Among 15 crystals of space group Pa-3, find one with a mean nearest-neighbour distance of 2.7339 Å (tolerance 0.0200 Å). Calculations: LDA in GPAW, one candidate per run.

For all candidates the mean atomic mass is known already:

| candidate | mean atomic mass (u) |
|---|---|
| PbO2 | 79.73 |
| NiSe2 | 72.21 |
| SiSb2 | 90.54 |
| ZnSe2 | 74.44 |
| SiP2 | 30.01 |
| PtBi2 | 204.35 |
| InAs | 94.87 |
| ReTe2 | 147.14 |
| TiS2 | 37.33 |
| NiAs2 | 69.51 |
| GeS2 | 45.58 |
| HgSe2 | 119.51 |
| PdAs2 | 85.42 |
| GeO2 | 34.88 |
| CuSe2 | 73.83 |

Going by past results for crystals of space group Pa-3, those with a higher mean atomic mass mostly show a larger mean nearest-neighbour distance, and the candidate is chosen accordingly. PdAs2 goes first and gives a mean nearest-neighbour distance of 2.4392 Å. As the value fell short of the target, HgSe2, whose mean atomic mass is higher at 119.51 u, was calculated next and gave 2.5078 Å. Fell short. Next, ReTe2, whose mean atomic mass is higher at 147.14 u, gives 2.6451 Å. Too low. A higher mean atomic mass should help, so the next candidate is PtBi2, with a mean atomic mass of 204.35 u. It gives 2.7507 Å. 2.7507 Å for PtBi2 is close enough to 2.7339 Å. That took four runs.